Using PET-OMAD-S in UPET, I search for the share of Zn replaced by Mg that gives ZnSiN2 (P3m1) a shear modulus of 97.62 GPa, with a tolerance of 0.60 GPa. Runs are possible at 0, 33.3, 66.7 and 100 %, and at no settings outside this list.

I start at 33.3 %, which gives 91.23 GPa. That is too low, and one run does not tell me which way to go, so I make a second run at 100 %. It gives 85.71 GPa. Since the result moved away from the target, I go the other way, to 0 %, and get 97.45 GPa. The value is within the tolerance, which completes the search in three runs.